The task is to find the biaxial strain in its plane at which In2SeS (single layer) has a minimum direct gap of 2.17 eV, to within 0.03 eV. The calculations use r2SCAN+D4 in VASP. Before the calculations, each structure was relaxed using PBEsol. The choice of settings is limited to -1.2, 0, +1.2 and +2.4 %.

The first run, at 0 %, gives 2.38 eV.
This is too high, and one run does not show which way to go. A second run at +1.2 % gives 2.15 eV.
This meets the target of 2.17 eV within the tolerance, and the search stops.